The pressure is sought at which the lattice parameter c of Ga2In6Te7S (Amm2) comes to 11.86 Å, within 0.03 Å. The lattice parameter c is calculated with r2SCAN in VASP 6.6.1. The admissible settings are 0, 1, 2 and 3 GPa, and no others.

First run, at 0 GPa: 12.04 Å. The value is too high. Given that pressure usually shortens the lattice parameters, the appropriate next setting is 2 GPa. The run with 2 GPa gives 11.69 Å. By a straight line through the last two points, the target lies at about 1.0 GPa. Next run at 1 GPa, the nearest possible setting, gives 11.86 Å. The result lies within the tolerance around the target 11.86 Å. The search stops after three runs.